The task: find the biaxial strain in the (0001) plane at which SiC (P6_3mc) has a strain normal to the plane of -0.246 %, within 0.090 %. We calculate with Tersoff in LAMMPS. We restrict the search to -3, -1.5, +1.5 and +3 %, since these are the only settings at which a run is possible.

Our first setting is -1.5 %. It gives 0.302 %.

The last value is too high, and a crystal that is stretched in a plane usually gets thinner across it. So we step to +1.5 %, where the calculation returns -0.264 %.

This is within the tolerance, so the search stops here.

Exactly -0.246 % corresponds, by interpolation between the runs, to about +1.40 %.